We seek the biaxial strain in the (001) plane at which GaAlP2 (P-4m2) has a density of 3.182 g/cm³, to within 0.005 g/cm³. The density is calculated with PET-OMAD-S using UPET. Consider only -1, 0, +1 and +2 %, since runs at any other setting are not possible here.

Start with 0 %. The result is 3.245 g/cm³. The current result is too high. It is known that stretching a crystal usually lowers its density. The search therefore moves to +2 %, which gives 3.184 g/cm³. The value is accepted. In total, two runs were made.